Selecting from copper-doped crystals by their substitution energy

Using MACE-MPA-0 in MACE 0.3.16, we calculate the substitution energy of 16 copper-doped crystals one at a time until one comes to 1.29 eV, within 0.09 eV. From earlier calculations, the distance to the site's neighbours of each candidate is already known, and the table below lists these values.

```
candidate   crystal structure                                                                defect  mean distance to neighbours (Å)
Li3FeN2                  Ibam                                            Cu-doped, cell of 24 atoms                           2.2961
ZnAl2O4                  Cmcm                                            Cu-doped, cell of 42 atoms                           2.1934
CoNi3Si8               P4/mmm                                            Cu-doped, cell of 48 atoms                           2.4165
FeCoPd2                  Pmmm                                            Cu-doped, cell of 32 atoms                           2.7032
ZnGa2S4                     –                                     Cu-doped, sheet, cell of 28 atoms                           2.4509
MnCoSb           half-Heusler                                            Cu-doped, cell of 24 atoms                           2.6193
V3Co                    Pm-3n                                            Cu-doped, cell of 32 atoms                           2.6487
SrIr2             cubic Laves                                            Cu-doped, cell of 24 atoms                           2.7689
CoNiPt2Si4                 Pm                                            Cu-doped, cell of 32 atoms                           2.5583
SrNi2Ge              P6_3/mmc                                            Cu-doped, cell of 32 atoms                           2.4837
TaAl3              Cu3Au type                                            Cu-doped, cell of 32 atoms                           2.8007
YZn                 CsCl type                                            Cu-doped, cell of 32 atoms                           3.0591
AlNi                     R-3m  Cu-doped, +1.6% biaxial strain in the (0001) plane, cell of 32 atoms                           2.6541
Co3Ni2Si10               C2/m                                            Cu-doped, cell of 30 atoms                           2.4101
HgTe              zinc blende                                            Cu-doped, cell of 32 atoms                           2.6331
ZnGeN2                 Pna2_1                                            Cu-doped, cell of 32 atoms                           2.0916
```

Among copper-doped crystals, a larger distance to the site's neighbours has mostly gone together with a lower substitution energy in earlier results. This helps us decide which candidate to try.

1. Cu-doped SrIr2 goes first, with a substitution energy of -0.14 eV.
2. Since this falls short, the next candidate should have a smaller distance to the site's neighbours. We take Cu-doped Co3Ni2Si10, with 2.4101 Å, and get 1.99 eV.
3. A linear estimate from the last two results places the target near a distance to the site's neighbours of 2.5280 Å. The closest remaining candidate is Cu-doped CoNiPt2Si4, at 2.5583 Å, which gives 1.28 eV.

The value agrees with the target within the tolerance, and the search is complete after three runs.